# Crystals that contain magnesium: identification of a crystal with a specified band gap

Target: band gap of 0.9 eV, within 0.2 eV, among 11 crystals that contain magnesium. Method r2SCAN, program GPAW, one candidate per run.

Values of mean nearest-neighbour distance for the candidates are known from earlier calculations and are given in the following table.

<table>
<tr><th>candidate</th><th>structure</th><th>mean nearest-neighbour distance (Å)</th></tr>
<tr><td>Sr2CaMgC4O12</td><td>Pm</td><td>1.505</td></tr>
<tr><td>SrMgF4</td><td>P4/mmm</td><td>2.271</td></tr>
<tr><td>MgSn</td><td>rock salt</td><td>2.967</td></tr>
<tr><td>Mg3CdTe2Se2</td><td>Pmmm</td><td>2.864</td></tr>
<tr><td>Li2MgPb</td><td>Heusler</td><td>2.935</td></tr>
<tr><td>MgAuSb</td><td>half-Heusler</td><td>2.807</td></tr>
<tr><td>Mg2PBr</td><td>P-6m2</td><td>2.653</td></tr>
<tr><td>MgPbSeS</td><td>Pmm2</td><td>2.605</td></tr>
<tr><td>MgGeN2</td><td>R-3m</td><td>2.075</td></tr>
<tr><td>BaSrMgTeO6</td><td>F-43m</td><td>2.120</td></tr>
<tr><td>MgS</td><td>rock salt</td><td>2.602</td></tr>
</table>

Among crystals that contain magnesium, earlier results indicate that a larger mean nearest-neighbour distance mostly goes with a smaller band gap. The choice of candidates was guided by this.

First run, MgAuSb: band gap 0.0 eV.

To raise the value, MgPbSeS is calculated (mean nearest-neighbour distance 2.605 Å, smaller): 0.9 eV.

With this result the search ends, since this crystal is the one being looked for.